Among 12 crystals of four elements, the aim is one with a minimum direct gap of 6.366 eV, within 0.200 eV. Candidates are calculated one after another with G0W0@PBE in VASP. Structure relaxation was done earlier, with PBE+D3(BJ).

The candidates and their known mean atomic masses are as follows.

| candidate | structure | mean atomic mass (u) |
|---|---|---|
| K2CaH2Cl2 | P4/mmm | 27 |
| LiLaH2F2 | R3m | 31 |
| LiYH2F2 | R3m | 23 |
| ZrSnSe2S2 | P3m1 | 72 |
| BiSbI3Cl3 | P3 | 102 |
| BiAsTeSe2 | R3m | 114 |
| W3MoTe2Se6 | P3m1 | 115 |
| SiGeN2F2 | Cmmm | 28 |
| LiInNCl | R3m | 43 |
| InBiTeSe2 | R3m | 122 |
| InSbI3Cl3 | P3 | 90 |
| BiSbS2I2 | Pmn2_1 | 108 |

The choice of candidates rests on earlier results for crystals of four elements: those with a higher mean atomic mass mostly have a smaller minimum direct gap.

The first candidate is W3MoTe2Se6, with a minimum direct gap of 1.513 eV.

Too low. I moved to a lower mean atomic mass with LiYH2F2 (23 u), which gives 6.378 eV.

This is the crystal I was looking for, so the search ends here.